Biaxial strain in the (0001) plane required for a target volume per atom in CrB2 (P6/mmm)

Calculations with PET-OMat-S in UPET determine the biaxial strain in the (0001) plane at which the volume per atom of CrB2 (P6/mmm) comes to 7.457 Å³, within 0.020 Å³. The available settings are limited to -1.5, 0, +1.5 and +3 %.

The search starts at 0 %, which gives 7.556 Å³.

It is known that stretching a crystal usually gives it more volume. The value so far being too high, −1.5 % was chosen next and gave 7.469 Å³. The target of 7.457 Å³ is met within the tolerance, and the search is complete.